# Finding the biaxial strain in the (001) plane that gives Sc3AlN4 (I4/mmm) the wanted mean nearest-neighbour distance

We want to find the biaxial strain in the (001) plane at which Sc3AlN4 (I4/mmm) has a mean nearest-neighbour distance of 2.136 Å, give or take 0.001 Å. To find it, we run PET-MAD-S 1.6 in UPET. The set of possible runs is limited to -0.5, 0, +0.5 and +1 %.

At 0 %, the first calculation comes out at 2.133 Å. That's too low, but one run doesn't tell us which way to go, so we try −0.5 % next. It gives 2.137 Å. So the answer is −0.5 %, where the result is 2.137 Å. It took two runs to get there. An interpolation between the runs puts an exact 2.136 Å at roughly −0.375 %.